### Searching films that contain silver for a target work function

I look among 14 films that contain silver for one with a work function of 3.79 eV within 0.07 eV, calculating each candidate in turn with PBEsol in the unnamed plane-wave code. The table gives the mean nearest-neighbour distance of each candidate, taken from earlier calculations.

```
candidate          crystal structure                     film  mean nearest-neighbour distance (Å)
Th2Ag(101)                    I4/mcm                    6.8 Å                                3.047
Li4InAg2Bi(11-20)                R3m                   11.6 Å                                2.730
BaCuAgGe2(100)                     –   9 Å, Cu at the surface                                2.658
Ni6CuAg(111)                       –   8 Å, Ag at the surface                                2.428
V8Ag5Pd5(001)                      –   7 Å, Ag at the surface                                2.500
AgAu3(010)                      C2/m                    7.2 Å                                2.791
Sc5NiAg4(110)                      –   9 Å, Ag at the surface                                2.735
Ti3Ag(111)                Cu3Au type                   11.7 Å                                2.803
InCu2Ag2Sn(001)                    –  13 Å, In at the surface                                2.684
SrAg2(110)                      Imma                    4.0 Å                                2.840
CoCu2Ag(11-20)                 P-6m2                    7.8 Å                                2.433
SrZn2Ag(110)                  P4/mmm                    4.9 Å                                2.802
Sc5Cd2NiAg2(110)                   –   9 Å, Cd at the surface                                2.781
AlCoAg(100)                     I4mm                    8.7 Å                                2.457
```

For films that contain silver, a larger mean nearest-neighbour distance has mostly gone with a smaller work function in earlier results, and this guided my choice.

Starting with AlCoAg(100), I obtain a work function of 4.19 eV.

Since the value is above the target, I choose V8Ag5Pd5(001), whose mean nearest-neighbour distance is larger at 2.500 Å. Its result is 4.45 eV.

The result for V8Ag5Pd5(001) moved away from the target, against the rule of thumb, so the mean nearest-neighbour distance is not all that counts. I continue the search. Since the value is above the target, I choose InCu2Ag2Sn(001), whose mean nearest-neighbour distance is larger at 2.684 Å. Its result is 4.36 eV.

The result is too high. I move to a larger mean nearest-neighbour distance and try SrAg2(110) (2.840 Å), which gives 2.93 eV.

Drawing a straight line through the last two results, I expect the target at a mean nearest-neighbour distance of about 2.746 Å. Sc5NiAg4(110), with 2.735 Å, is nearest and gives 3.53 eV.

Since the value is below the target, I choose Li4InAg2Bi(11-20), whose mean nearest-neighbour distance is smaller at 2.730 Å. Its result is 3.82 eV.

So this crystal is the one I was looking for, found after six runs.